**Search over strain along [100] under uniaxial stress for a target volume per atom of AgBi2S3Br (P2_1/m)**

We look for the strain along [100] under uniaxial stress that brings the volume per atom of AgBi2S3Br (P2_1/m) to 23.37 Å³, to within 0.02 Å³, with PBEsol calculations run in GPAW 26.7.0. Only -2.4, -1.2, 0, +1.2 and +2.4 % are available as settings for the runs.

At 0 %, the first result is 23.29 Å³. So far the result is too low, and stretching a crystal usually gives it more volume. The search therefore moves to +2.4 % and obtains 23.47 Å³.

From a straight line through the last two points, the target lies at about +1.1 %. At +1.2 %, the nearest available setting, the run gives 23.38 Å³. That meets the target 23.37 Å³ within the tolerance. Search complete after three runs.